The aim is to identify which of 11 crystals of space group P-6m2 that contain carbon has a density of states near the Fermi level of 0.18 states/eV per atom, to within 0.02 states/eV per atom. The density of states near the Fermi level is calculated with PBEsol in FLEUR, one candidate at a time. Structural relaxation had been carried out beforehand with r2SCAN, and the resulting structures were used without further change. The following table lists the known mean atomic mass of each candidate.

| candidate | mean atomic mass (u) |
|---|---|
| TaNbCN | 74.97 |
| TiTaCN | 63.71 |
| Nb5C2N3 | 53.06 |
| TiAlWC | 67.67 |
| AlBC | 16.60 |
| TaWCN | 97.70 |
| Li6TeC | 22.66 |
| Ti4AlPbC2 | 56.21 |
| TiTaWC | 106.17 |
| Ti4AlGeC2 | 39.39 |
| Li6CS | 10.71 |

For crystals of space group P-6m2 that contain carbon, previous results suggest that the mean atomic mass and the density of states near the Fermi level tend to rise together: those with a higher mean atomic mass mostly have a higher density of states near the Fermi level. This serves as a guide in the present search. The search begins with TiTaCN, for which the calculation gives 0.68 states/eV per atom. Since the result exceeds the target, the next candidate is chosen with a lower mean atomic mass. This is Li6CS, with a mean atomic mass of 10.71 u, and its calculation yields 0.10 states/eV per atom. The straight line defined by the last two results reaches the target at a mean atomic mass of approximately 18.02 u. The next calculation is therefore made for AlBC, whose mean atomic mass of 16.60 u is closest, and gives 0.17 states/eV per atom. The result matches the target of 0.18 states/eV per atom within the tolerance, so this crystal is identified as the one sought.